Target: a linear thermal expansion coefficient at 300 K of 8.1 ×10⁻⁶/K, within 0.2 ×10⁻⁶/K, among 11 crystals that contain palladium. Each candidate is calculated in turn with PBEsol in VASP 6.6.1.

The bulk modulus of each candidate is known from earlier calculations:

```
candidate           bulk modulus (GPa)
SrPd (Cmcm)                      43.64
LaPd (Cmcm)                      75.15
ScGaPd2 (Heusler)               146.40
LiPd2Sn (Heusler)               126.02
ScPd2Sn (Heusler)               142.29
HfAlPd2 (P6_3/mmc)              170.01
PdIr (P4/mmm)                   294.57
K2PdBr4 (P4/mmm)                 12.27
Pd3Pb (Cu3Au type)              159.78
Ca2AgPd2 (Immm)                  72.56
TiAlPd2 (Heusler)               175.55
```

The choice is guided by earlier results for crystals that contain palladium: where the bulk modulus is higher, the linear thermal expansion coefficient at 300 K is mostly smaller. The search begins with ScGaPd2, at 14.9 ×10⁻⁶/K. The value is above the target. A candidate with a higher bulk modulus, TiAlPd2 at 175.55 GPa, gives 12.1 ×10⁻⁶/K. Too high, so we move to a higher bulk modulus: PdIr, with 294.57 GPa, gives 8.2 ×10⁻⁶/K. The result meets the target of 8.1 ×10⁻⁶/K within tolerance, and the search ends with this crystal after three runs.